Finding the biaxial strain in the (0001) plane that gives Al5GaIn2N8 (P3m1) the wanted mean nearest-neighbour distance

Calculations with VASP 6.6.1 at the PBE level are employed to determine the biaxial strain in the (0001) plane at which the mean nearest-neighbour distance of Al5GaIn2N8 (P3m1) equals 1.926 Å within 0.001 Å. Only the settings -1.6, -0.8, 0, +0.8 and +1.6 % are accessible to the calculations, which restricts the comparison to these points.

The opening run is made at 0 % and returns 1.934 Å.

The result so far was too high, and since stretching a crystal usually moves its atoms apart, the next run used −0.8 %, which gave 1.930 Å.

The last two results, joined by a straight line, point to a setting of about −1.60 %. The nearest one, −1.6 %, gives 1.927 Å.

Since this meets the target of 1.926 Å within the tolerance, the search ended here, having required three runs in all.